Reaching a target Grüneisen parameter in Ca (fcc) by varying the share of Ca replaced by Sr

The question: at which share of Ca replaced by Sr does the Grüneisen parameter of Ca (fcc) reach 1.010, within 0.006? Calculations with PBEsol in Quantum ESPRESSO answer it. Only the settings 0, 25, 50, 75 and 100 % are open to us.

The first run, at 50 %, gives 1.021. We are above the target. To learn the direction, a second run is needed. At 0 % it gives 1.051. A linear estimate from the last two runs points to about 68 %. The closest setting we can use is 75 %. The result there is 0.990. The search ends without a match. Settings 50 % and 75 % sit next to each other. Their results enclose 1.010. Neither is close enough. The best run is 50 %, giving 1.021. A linear estimate places the target at about 59 %.